This search uses LDA in SIESTA 5.4.2 to find the share of Se replaced by S at which GeSnSe4 (P2/m) reaches a mean nearest-neighbour distance of 2.6396 Å within 0.0090 Å. Runs were not possible at arbitrary settings. We could use 0, 25, 50, 75 and 100 % and no others.

We begin at 50 % and obtain 2.5276 Å. We are below the target. To learn which way to go, we need a second run, and at 25 % it gives 2.5677 Å. We moved in the right direction but stopped short of the target. Going on to 0 % gives 2.6422 Å. That is close enough to the target of 2.6396 Å, and no further runs were needed. In total the search took three runs.